### A screen of crystals that contain gallium for a target mean nearest-neighbour distance

This entry searches 9 crystals that contain gallium for a mean nearest-neighbour distance of 3.0317 Å. A deviation of 0.0200 Å is accepted. Each candidate is calculated in turn with PBEsol in the unnamed plane-wave code.

The mean atomic mass of each candidate is already known. The table lists it.

| candidate | structure | mean atomic mass (u) |
|---|---|---|
| Ga2O3 | R-3 | 37.5 |
| Ga3AsN2 | P3m1 | 52.0 |
| BaCaGaRuO6 | F-43m | 44.4 |
| AlGa3Sb2As2 | Cmm2 | 78.7 |
| RbGaTe2 | P6_3/mmc | 102.6 |
| Al10GaInAs12 | Amm2 | 56.4 |
| GaSbP2 | Ima2 | 63.4 |
| AlGa2As2N | P3m1 | 55.0 |
| Ga3InSb2P2 | Cm | 78.7 |

For crystals that contain gallium, the mean atomic mass and the mean nearest-neighbour distance tend to rise together. A higher mean atomic mass usually means a larger mean nearest-neighbour distance. The search uses this pattern.

The search starts with BaCaGaRuO6. The result is 2.1090 Å.

This is below the target. The next candidate should have a higher mean atomic mass. The choice is RbGaTe2 (102.6 u), which gives 3.0386 Å.

This is the crystal sought. The search stops after two runs.